# Selecting from crystals of three elements by minimum direct gap

Among 14 crystals of three elements, we look for a minimum direct gap of 3.39 eV, give or take 0.20 eV. The candidates are calculated one after another using HSEsol in the unnamed plane-wave code. The crystal structures were relaxed beforehand with PBEsol. Here are the candidates together with their known mean atomic mass.

| candidate | structure | mean atomic mass (u) |
|---|---|---|
| Ga4InAs5 | R3m | 76.83 |
| Ag2CO3 | P2_1/m | 45.96 |
| MgZnO2 | P-4m2 | 30.42 |
| NaAlO2 | R-3m | 20.49 |
| YSc2N3 | Immm | 36.81 |
| InBiF4 | Cmmm | 66.63 |
| NbBiO4 | P-4m2 | 60.98 |
| Al2Ga3Sb5 | R3m | 87.19 |
| K4CdP2 | R-3m | 47.25 |
| InAlN2 | R-3m | 42.45 |
| Sc3AlN4 | P-6m2 | 27.23 |
| GaIn2N3 | Imm2 | 56.90 |
| ZnSnO3 | R32 | 46.42 |
| AlBO3 | R-3c | 17.16 |

We let earlier results for crystals of three elements guide the choice. In those, the ones with a higher mean atomic mass mostly have a smaller minimum direct gap. Our first calculation is for InBiF4, and it gives a minimum direct gap of 2.61 eV. We need to go up, so we try a lower mean atomic mass: GaIn2N3 at 56.90 u, which gives 1.02 eV. The result for GaIn2N3 moved away from the target, against the rule of thumb, so the mean atomic mass is not all that counts. The search goes on. Since the result is below the target, we pick a crystal with a lower mean atomic mass, namely MgZnO2 (30.42 u). It gives 3.58 eV. That lies close enough to 3.39 eV, so this is the crystal the search was meant to find.